Target density for Mo2N (I4_1/amd): search over biaxial strain in the (001) plane

Calculations with PBEsol in VASP are used to determine the biaxial strain in the (001) plane at which the density of Mo2N (I4_1/amd) equals 9.442 g/cm³, within 0.020 g/cm³. Calculations are available only at the following settings: 0, +1.2, +2.4 and +3.6 %.

A first calculation at 0 % gives 9.669 g/cm³. It is known that stretching a crystal usually lowers its density. As the value was too high, the search moved to +2.4 %, and the result was 9.453 g/cm³. The deviation from the target is within the tolerance. The search therefore ends.